The share of Ni replaced by Pd is sought at which Ni3C (R-3c) has a volume per atom of 12.5 Å³, with a tolerance of 0.2 Å³. Calculations with r2SCAN in the unnamed plane-wave code decide the question. Calculations are available only at the following settings: 0, 16.7, 50, 83.3 and 100 %.

A first calculation at 50 % returns 11.4 Å³. Since the result lies below the target and one run fixes no direction, a further run is made at 100 %. It yields 13.2 Å³. From the last two runs a linear estimate gives about 81 %, so the next run is at 83.3 %, the nearest setting to it. It returns 12.6 Å³. The result lies within the tolerance, so the search ends here.